The task is to find the biaxial strain in the (100) plane at which Ga2Ru (Fddd) has an in-plane stress of 3.4 GPa, to within 0.8 GPa, using calculations with HSE06 in the unnamed code. You are limited to the settings -2, -1, +1 and +2 %, and no runs can be made at values in between.

A first run at −2 % gives a value of −8.6 GPa. Our current result is too low, and we know that more stretching needs more tensile stress. This tells us which side of the range to search, and the next run, with −1 %, gives −4.1 GPa.

Fitting a straight line through the last two runs, we expect the target at about +0.7 %, so the next run is at +1 %, the nearest possible setting. It gives 3.7 GPa. That is close enough to the target of 3.4 GPa, and the search stops after three runs.